The biaxial strain in the (001) plane at which Ca2Cu6P5 (I4/mmm) reaches a chosen density

We look for the biaxial strain in the (001) plane that brings the density of Ca2Cu6P5 (I4/mmm) to 5.397 g/cm³, allowing a deviation of 0.007 g/cm³. Each run uses r2SCAN in VASP. Keep in mind that the crystal can be computed at -2.4, -1.6, -0.8 and 0 % only.

Starting at −1.6 %, we obtain 5.350 g/cm³.

The value so far is too low. Since stretching a crystal usually lowers its density, the next setting to try is −2.4 %, which gives 5.396 g/cm³.

This is within the tolerance of the target, so the search ends here.